A target effective hole mass among crystals that contain silicon

The aim is to find, among 14 crystals that contain silicon, a crystal whose effective hole mass comes to 2.46 mₑ within 0.06 mₑ. The effective hole mass of one candidate at a time is calculated with LAK in VASP. Structural relaxation was done in a separate, earlier step with PBE, and the values here were computed on the resulting structures.

Values of the band gap for all candidates, taken from earlier calculations, appear in the following table.

```
candidate	structure	band gap (eV)
SiGeO4	P2_1/c	3.73
Zr3Si3N8	R3	3.02
HfSiO4	I4_1/amd	5.99
Si3N4	P31c	5.71
Si5SnC6	P3m1	1.51
SiGe3S8	C2	2.20
Si5PbC6	P3m1	0.76
Si2GeSn2CN8	Pm	1.55
Si3Pb2C5	P3m1	0.55
Si3Pb2C5	C2	2.19
TiSiC2	R3m	1.70
Si2CSO	Cc	3.26
Si3Sn2C5	P3m1	1.68
SiGeO4	Pmmm	3.66
```

In earlier results for crystals that contain silicon, a larger effective hole mass mostly appears together with a larger band gap, and the search used this relation to decide which candidates to calculate.

The search starts with Si3Pb2C5 (C2), whose effective hole mass comes out at 0.57 mₑ. The value falls short, so HfSiO4 is calculated next, as its band gap of 5.99 eV is larger. This gives 2.46 mₑ. This crystal is the one that was looked for, and the search stopped here.